This study searches among 13 crystals that contain titanium for one with a longitudinal speed of sound of 8.28 km/s, to within 0.20 km/s, calculating candidates one by one with PET-OMat-S in UPET. The table below gives the volume per atom of each candidate, taken from earlier calculations.

```
candidate	volume per atom (Å³)
TiAs (rock salt)	17.51
TiAlAg6 (Pmm2)	17.19
HfTi2N3 (C2/m)	10.38
TiMoC (I4_1md)	12.94
Ti3Ta2NbC6 (C2/m)	10.77
HfTi2N3 (C2/c)	10.39
TiSnO4 (P-42_1m)	11.67
Ti2Ta3C5 (C2/m)	10.85
Ti2NbN3 (P-3m1)	10.08
TiInAs2 (P3m1)	27.11
NaLiTi2O4 (C2/m)	10.13
HfTiPb2N4 (Pmc2_1)	17.30
YTi2N (P6_3/mmc)	16.72
```

Earlier results for crystals that contain titanium show that those with a larger volume per atom mostly have a lower longitudinal speed of sound. This trend guides the choice of the next candidate. The search starts with NaLiTi2O4. Its calculated longitudinal speed of sound is 7.25 km/s. Since the last result is too low, Ti2NbN3 is chosen next for its smaller volume per atom of 10.08 Å³. The calculation gives 8.38 km/s. This crystal is therefore the one that was looked for, and the search ends here.